Setting pressure to reach a chosen lattice parameter b in TiWO4 (Cmmm)

The lattice parameter b of TiWO4 (Cmmm) is to be brought to 6.796 Å, within 0.004 Å, by adjusting the pressure. All runs use PET-OMAD-S in UPET. The admissible settings are limited to 0, 2.5, 5 and 7.5 GPa.

The first run, at 2.5 GPa, gives 6.821 Å. At this stage the result is too high. It is known that pressure usually shortens the lattice parameters. The search therefore moves to 7.5 GPa, where the value is 6.774 Å. A linear estimate from the last two results places the target near 5.2 GPa. At 5 GPa, the closest setting available, the value is 6.797 Å. With this result inside the tolerance, the search stops.